The question is which of 11 crystals that contain barium reaches a Young's modulus of 236 GPa within 7 GPa. Each candidate gets its own SevenNet-l3i5 calculation in SevenNet 0.13.0. For reference, here is the formation energy of every candidate from earlier calculations.

<table>
<tr><th>candidate</th><th>formation energy (eV/atom)</th></tr>
<tr><td>BaZr2PbO6 (Amm2)</td><td>-2.8216</td></tr>
<tr><td>BaSrTi2O6 (R3m)</td><td>-3.1113</td></tr>
<tr><td>BaHf2PbO6 (P4/mmm)</td><td>-2.9592</td></tr>
<tr><td>BaCoCuAs2 (I-4m2)</td><td>-0.5323</td></tr>
<tr><td>Ba2TiRuO6 (P4/mmm)</td><td>-2.4028</td></tr>
<tr><td>Ba3ZrSn2O9 (P4/mmm)</td><td>-2.5406</td></tr>
<tr><td>Ba8S7O (P-3m1)</td><td>-2.0530</td></tr>
<tr><td>BaSrTiNbO6 (F-43m)</td><td>-2.9408</td></tr>
<tr><td>BaCoNiAs2 (I-4m2)</td><td>-0.6464</td></tr>
<tr><td>BaSrHfTiO6 (F-43m)</td><td>-3.2342</td></tr>
<tr><td>Ba4ZrTiSn2O12 (I4/mmm)</td><td>-2.6795</td></tr>
</table>

Among crystals that contain barium, a higher formation energy has mostly gone with a lower Young's modulus in earlier results, so I let that guide which candidate to try.

1. I start with Ba4ZrTiSn2O12, which gives 228 GPa.
2. That is too low, so I take a crystal with a lower formation energy: BaZr2PbO6, with -2.8216 eV/atom. It gives 161 GPa.
3. The result for BaZr2PbO6 moved away from the target, against the rule of thumb, so the formation energy is not all that counts. I continue the search. To bring the value up I go to a lower formation energy: BaSrHfTiO6 at -3.2342 eV/atom gives 236 GPa.

The result is close enough to 236 GPa, which makes this the crystal I was after.